**Formation energy of crystals that contain titanium: locating a target value**

Search among 11 crystals that contain titanium for a formation energy of -0.529 eV/atom, within 0.100 eV/atom. Each candidate is calculated separately with PBEsol, using the unnamed code. From earlier calculations, the mean nearest-neighbour distance of every candidate is known. The values are:

```
candidate    structure  mean nearest-neighbour distance (Å)
TiCu3            Fm-3m                               2.5274
SrSc2TiO6       P4/mmm                               2.1163
ZrTi3Co4Sb4      P-43m                               2.5316
Ca2Ti3O8          C2/m                               1.9788
ZrHfTi2N2         Cmmm                               2.1264
Ti4CoNi3Si4         Pm                               2.3688
TiNbCu2          P-6m2                               2.6935
TiSnPb2O6        Fm-3m                               2.1342
ZrTi3Mo4Si8         C2                               2.5626
Ti2VSi4Ge2        C222                               2.5448
CaTi2PbO6       P4/mmm                               2.0873
```

Earlier results for crystals that contain titanium show that those with a larger mean nearest-neighbour distance mostly have a higher formation energy. This guides the choice of the next candidate.

The first candidate is ZrTi3Co4Sb4. Its formation energy comes out at -0.729 eV/atom. To raise the result, ZrTi3Mo4Si8 is taken next, with a larger mean nearest-neighbour distance of 2.5626 Å. It gives -0.419 eV/atom. The value is above the target. The next candidate, Ti2VSi4Ge2, has a smaller mean nearest-neighbour distance of 2.5448 Å and yields -0.553 eV/atom. The tolerance is met, and the search ends with this crystal.